This entry searches 14 films that contain tellurium for one with an electron affinity of 3.927 eV, within 0.080 eV. Each candidate is calculated in turn with PBE in SIESTA. Each crystal structure had first been relaxed with PBEsol, and these calculations build on that.

From earlier calculations, the candidates have the following values of band gap.

| candidate | crystal structure | film | band gap (eV) |
|---|---|---|---|
| HgPb3Te3Se(010) | Amm2 | 18.2 Å | 0.6 |
| MgCd3Te2S2(11-20) | R3m | 10.8 Å | 1.5 |
| Cd2Pb3Te4Se(11-20) | R-3m | 6.6 Å | 0.2 |
| Pb3Te2Se(001) | Immm | 13.4 Å | 0.4 |
| PtTe2(10-10) | CdI2 type | 3.5 Å | 0.5 |
| HgTe(10-10) | wurtzite | 12.0 Å | 0.7 |
| Na2Li2TeSe(11-20) | R3m | 4.7 Å | 2.7 |
| Pb2TeSe(010) | Pmc2_1 | 15.0 Å | 0.4 |
| Zn2TeS(11-20) | R3m | 8.1 Å | 2.2 |
| NbBiTe4(100) | Pmn2_1 | 3.8 Å | 1.4 |
| IrSbTe(010) | Pca2_1 | 12.8 Å | 0.4 |
| SrTe(110) | rock salt | 7.0 Å | 1.1 |
| Cd5Te4Se(010) | R3m | 6.8 Å | 1.7 |
| MnCdTe2(11-20) | P3m1 | 9.0 Å | 0.6 |

In earlier results for films that contain tellurium, the ones with a larger band gap mostly had a smaller electron affinity. This serves as a guide for the search. Starting with PtTe2(10-10), the calculation gives 4.200 eV. Too high. Moving to a larger band gap, the next choice is HgPb3Te3Se(010) (0.6 eV), which yields 3.889 eV. This is the crystal that was being looked for, so the search ends here.